The task is to find the pressure at which BaAgBi (P6_3/mmc) has a volume per atom of 33.82 Å³, within 0.07 Å³. I use optB88-vdW calculations in CP2K for it. I can run the calculations at 0, 0.5, 1 and 1.5 GPa and at no other settings.

My first run is at 0 GPa. It gives 34.35 Å³.

The value so far is too high. Since pressure lowers the volume per atom, I move to 0.5 GPa, which gives 33.83 Å³.

This meets the target 33.82 Å³ within the tolerance, so no further runs are needed.